Suppose we need the lattice parameter a of ZrGa3 (I4/mmm) to be 3.8909 Å, to within 0.0009 Å. At which share of Ga replaced by Al does that happen? Calculations with r2SCAN in VASP can tell us. For this question, the allowed settings are 0, 3.7, 6.67 and 16.67 %. A run at any other setting is not possible.

Our first try is at 3.7 %, and it gives 3.8856 Å. Since the result is too low and a single run cannot show the direction, we try 16.67 % next, which gives 3.9012 Å. Using a straight line through the two latest results, the estimate is about 8.1 %. The closest setting we can use is 6.67 %, and it yields 3.8906 Å. Since this lies within the tolerance, no further runs are needed.